### Finding the strain along [001] under uniaxial stress that gives Sr2ZnMoO6 (Fm-3m) a chosen density

For Sr2ZnMoO6 (Fm-3m), the question is which strain along [001] under uniaxial stress gives a density of 5.94 g/cm³ within 0.01 g/cm³. It is answered with LDA calculations, run in SIESTA 5.4.2. Only the settings -2, -1, 0, +1 and +2 % are available for runs.

At -2 %, the first run yields 6.01 g/cm³. Here the value is too high, and stretching a crystal usually lowers its density. This points to -1 % as the next setting, which yields 5.99 g/cm³. The last step went the right way but not far enough, so the next run is at 0 %, further on. It gives 5.97 g/cm³. The value moved toward the target without reaching it. Going further, to +2 %, gives 5.92 g/cm³. The last two results, joined by a straight line, reach the target at about +1.2 %. A run at +1 %, the nearest setting, gives 5.94 g/cm³. This is within the tolerance of the target, so the search ends after five runs.